# Which of the films that contain manganese has the wanted maximum atomic spin moment

Problem: which of the 11 films that contain manganese has a maximum atomic spin moment of 2.059 μB, to within 0.080 μB? The maximum atomic spin moment is calculated with RPBE in VASP, one candidate at a time. The geometries used here come from relaxations with PBE.

For reference, earlier calculations provide the density of states near the Fermi level of every candidate:

```
candidate       crystal structure                     film  DOS within 0.2 eV of the Fermi level (states/eV per atom)
MnZnPd2(110)                 Pmmm                    9.0 Å                                                      0.391
Nb5Mn3Fe2(010)                  –  11 Å, Fe at the surface                                                      1.015
MnP(001)                        –    9 Å, P at the surface                                                      0.616
Mn3AsP2(001)                    –   9 Å, As at the surface                                                      0.691
MnAlAu2(110)              Heusler                    6.8 Å                                                      0.488
Mn3SbP2(001)                    –   9 Å, Sb at the surface                                                      0.644
MgMnGe(100)                P4/nmm                    7.8 Å                                                      0.746
Mn3BP2(001)                     –    9 Å, B at the surface                                                      0.763
Nb5V2Mn3(010)                   –   11 Å, V at the surface                                                      1.093
MnPt3(111)             Cu3Au type                   11.3 Å                                                      0.893
MnFeTe2(11-20)              P-3m1                    8.3 Å                                                      0.998
```

In earlier results for films that contain manganese, the density of states near the Fermi level and maximum atomic spin moment mostly move in opposite directions, a higher density of states near the Fermi level going with a smaller maximum atomic spin moment. This shapes the choice.

Starting with Mn3AsP2(001), the calculated maximum atomic spin moment is 2.566 μB. The value is too high. Moving to a higher density of states near the Fermi level, Mn3BP2(001) (0.763 states/eV per atom) gives 2.139 μB. This crystal therefore meets the requirement, which ends the search.